The task is to find, among 10 crystals that contain chlorine, one with an effective electron mass of 0.15 mₑ, within 0.02 mₑ. Candidates are calculated one after another with PBEsol in GPAW. The following table collects the band gap of the candidates, as obtained in earlier calculations.

| candidate | band gap (eV) |
|---|---|
| Na6Te2ClO8F (Fm-3m) | 2.9 |
| Mg4Cl5F3 (P-43m) | 3.4 |
| KClO4 (I4_1/a) | 5.5 |
| Cs2NaSbCl6 (Fm-3m) | 3.0 |
| Li8I7Cl (Fm-3m) | 3.6 |
| NaInICl (P4/mmm) | 0.8 |
| CuAgBrCl (P3m1) | 0.3 |
| Rb2AgBiCl6 (Fm-3m) | 1.5 |
| K3Na2Cl5 (Immm) | 4.9 |
| Cs3Sb2Cl9 (P321) | 2.2 |

Earlier results for crystals that contain chlorine show that those with a larger band gap mostly have a larger effective electron mass, and we use this to guide the choice. K3Na2Cl5 is the first candidate. Its result is 0.42 mₑ. This is too high, so we move to a crystal with a smaller band gap: Na6Te2ClO8F, with 2.9 eV. It gives 0.57 mₑ. Contrary to the rule of thumb, Na6Te2ClO8F takes us away from the target. More than the band gap is at play, so the search continues. Since the result is above the target, the next candidate should have a smaller band gap. We choose CuAgBrCl (0.3 eV), which gives 0.14 mₑ. This matches the target of 0.15 mₑ within the tolerance, so this crystal is the one we were looking for, found after three runs.